The aim here is to find the strain along [001] under uniaxial stress at which the volume per atom of GeSnSb2Te5 (Cm) equals 33.638 Å³ to within 0.040 Å³. The calculations use PET-OMat-S as implemented in UPET. Calculations are available only at -1, 0, +1 and +2 %.

The search starts at +2 %, where the result is 34.175 Å³. It is known that stretching a crystal usually gives it more volume. Given a result that is too high, the search continued with 0 %, which gave 33.656 Å³. The value falls within the tolerance, which ends the search after two runs.